Tuning the pressure of Mn (bcc) through the volume per atom

At which volume per atom does the pressure of Mn (bcc) come to 13.5 GPa, within 1.0 GPa? This is determined here by calculations with r2SCAN, carried out in VASP. Runs can be performed at 10.098, 10.519, 10.856 and 10.895 Å³, and at no settings in between.

At 10.519 Å³, the first calculation gives a value of 0.4 GPa.

At this point the result is too low. It is known that a smaller volume means a higher pressure. This points the search toward 10.098 Å³, where the value is 13.9 GPa.

This is within the tolerance of the target, so the search ends here.